Which of 8 crystals of space group P6_3/mmc has a minimum direct gap of 0.227 eV, within 0.050 eV? We calculate minimum direct gap for one candidate at a time, at the LDA level with FLEUR MaX-R8.1. All structures had previously been relaxed at the r2SCAN+D3(BJ) level.

Each candidate's mean atomic mass, available beforehand, is tabulated below.

\begin{tabular}{lr}
\hline
candidate & mean atomic mass (u) \\
\hline
GaS & 50.89 \\
GaSe & 74.35 \\
InSe & 96.90 \\
InS & 73.44 \\
MoSe2 & 84.63 \\
WSe2 & 113.93 \\
MoS2 & 53.36 \\
InTe & 121.21 \\
\hline
\end{tabular}

Among crystals of space group P6_3/mmc, a higher mean atomic mass has mostly gone with a smaller minimum direct gap in earlier results. The choice of candidates follows this trend. First in line is WSe2, with a minimum direct gap of 1.478 eV. Since the value is too high, InTe is tried next, having a higher mean atomic mass of 121.21 u. It yields 0.213 eV. This crystal is the one sought, and the search ends after two runs.